**Search over biaxial strain in the (001) plane for a target minimum direct gap of ScTaPb2O6 (Pmm2)**

At which biaxial strain in the (001) plane does the minimum direct gap of ScTaPb2O6 (Pmm2) reach 2.623 eV, within 0.005 eV? This is determined by calculations with PBEsol in ABINIT 10.8.3. Calculations can be carried out at -1, -0.5, 0, +0.5 and +1 % and at no other settings.

The search begins at 0 %, which gives 2.671 eV.

This is too high. The direction is not known from one run, so a second run is made at +1 %. It gives 2.721 eV.

The linear estimate is about -0.96 %. Nearest setting: -1 %. Result: 2.624 eV.

This meets the target: -1 %, with 2.624 eV, after three runs.